# Which biaxial strain in the (001) plane gives In2Cu2SeS3 (C2) the volume per atom we want

I ran PBEsol in Quantum ESPRESSO 7.5 to find the biaxial strain in the (001) plane at which In2Cu2SeS3 (C2) reaches a volume per atom of 21.389 Å³. The tolerance was 0.010 Å³. Any run would have to use one of -1.5, -1, -0.5 and 0 %.

I started at −1.5 %. That gives 21.208 Å³. Right now the value is too low. Since stretching a crystal usually gives it more volume, I moved to −1 %. The value there is 21.277 Å³. A straight line through the last two runs reaches the target at about −0.19 %. The nearest available setting is 0 %, which gives 21.487 Å³. A linear estimate through the last two runs points to about −0.47 %. −0.5 % is the nearest setting available, and it gives 21.393 Å³. This is close enough to 21.389 Å³. The search ends after four runs.